To locate the strain along [0001] under uniaxial stress giving a transverse strain of -0.435 % (within 0.040 %) for TiO2 (P3_121), a series of MACE-MPA-0 calculations was run in MACE 0.3.16. The grid of settings comprised -1.5, -0.75, +0.75 and +1.5 % only.

The first run, at +0.75 %, gave -0.221 %. The value obtained so far was too high. Since a crystal that is stretched in one direction usually shrinks across it, the next run used +1.5 %, which gave -0.437 %. The value was within the tolerance, and the search was complete after two runs.